# Which of the crystals that contain silver comes closest to a target elastic constant C33?

Among 11 crystals that contain silver, one with an elastic constant C33 of 164.46 GPa, within 5.00 GPa, is to be found. Candidates are calculated one by one with PBEsol in the unnamed plane-wave code. Before the search, we gather the formation energy of each candidate from earlier calculations into a table.

```
candidate	formation energy (eV/atom)
Ag3Pt (I4/mmm)	0.020
KMnAgCl6 (P312)	-1.062
InAg2Au (P-3m1)	0.014
NaCdAgSiS4 (I-4)	-0.675
CdAg2GeTe4 (I-42m)	-0.108
CuAgBr2 (P3m1)	-0.332
CdAg2SnTe4 (I-42m)	-0.155
TaAlCuAg (P4mm)	-0.075
TiCo6AgC2 (P4/mmm)	-0.089
Al3Ag (P4/mmm)	-0.043
AgPd2Sn (P-6m2)	-0.161
```

For crystals that contain silver, earlier results suggest that the elastic constant C33 tends to be higher when the formation energy is higher. We let this guide the search.

Our first choice is NaCdAgSiS4, which gives 76.93 GPa. Too low. We therefore choose CuAgBr2, whose formation energy is higher (-0.332 eV/atom), and find 75.00 GPa. Here the guide fails, since CuAgBr2 moved away from the target. The formation energy is only part of the story, so we keep searching. We are below the target, so we move to Al3Ag, with a higher formation energy of -0.043 eV/atom. Its result is 169.42 GPa. We have found the crystal we were looking for, which ends the search.